For Si5Sn3 (P-43m), we look for the share of Sn replaced by C that brings the density to 3.951 g/cm³, within 0.030 g/cm³. The runs are done with PBE in SIESTA. Runs can only be done at 0, 33.3, 66.7 and 100 %. Nothing in between is available.

A first run at 100 % gives a value of 2.849 g/cm³. Run 1 was at an end of the available range. The value was too low. The search continues on the one remaining side. Setting 33.3 % gives 3.874 g/cm³. The last step went the right way but not far enough, so the next run is at 0 %. It gives 3.942 g/cm³. That is close enough to the target of 3.951 g/cm³, so the search stops here after three runs.